**A search among crystals that contain selenium for a prescribed effective hole mass**

The question addressed here is which of 10 crystals that contain selenium has an effective hole mass of 0.738 mₑ, within 0.030 mₑ. The effective hole mass is calculated with r2SCAN in VASP, one candidate at a time. The calculations were performed on structures relaxed beforehand with HSE06+D3. The table below gives, for each candidate, the band gap from earlier calculations.

| candidate | structure | band gap (eV) |
|---|---|---|
| H4SeCN2 | P-42_1m | 3.7 |
| Al2Cd2Se5 | P-3m1 | 1.0 |
| Bi6Te3Se4S2 | P-1 | 1.3 |
| Zn2Al2Se5 | P-3m1 | 0.8 |
| Se2C | Pbcn | 2.5 |
| Bi3Sb3Te3Se4S2 | P1 | 0.9 |
| Al2Se5 | C2/m | 1.6 |
| Sb6Te3Se4S2 | P-1 | 0.9 |
| Bi2TeSeS | C2/m | 0.6 |
| H4SeCN2 | Pmc2_1 | 3.3 |

In earlier results for crystals that contain selenium, the band gap and the effective hole mass mostly rise together: a larger band gap goes with a larger effective hole mass. This is used to select candidates. A first calculation for H4SeCN2 (Pmc2_1) yields 1.177 mₑ. As the value exceeds the target, the next candidate is chosen with a smaller band gap. This is Se2C (2.5 eV), which yields 0.965 mₑ. A straight line through the last two results puts the target at a band gap of about 1.6 eV. Of the remaining candidates, Al2Se5 comes nearest (1.6 eV), and it gives 0.849 mₑ. A straight line through the last two results puts the target at a band gap of about 0.7 eV. Of those left, Bi2TeSeS comes nearest (0.6 eV), and it gives 0.317 mₑ. A straight line through the last two results puts the target at a band gap of about 1.4 eV. Bi6Te3Se4S2 comes nearest among those left, at 1.3 eV. It gives 0.749 mₑ. For Bi6Te3Se4S2, the value of 0.749 mₑ falls within the tolerance, which concludes the search after five runs.